Runs with GLLB-SC in GPAW are used to find the biaxial strain in the (001) plane at which the minimum direct gap of PbS (rock salt) equals 1.32 eV within 0.01 eV. Before these calculations, the crystal structures had been relaxed with r2SCAN. Calculations are available only at the following settings: 0, +1, +2 and +3 %.

The first run, at 0 %, gives 1.15 eV. The opening run took the outermost setting and fell short of the target. This leaves a single direction open. Moving to +1 % gives 1.25 eV.

Drawing a straight line through the last two results puts the target near +1.7 %. At the nearest setting, +2 %, the result is 1.32 eV. That falls within the tolerance, which ends the search. It took three runs in total.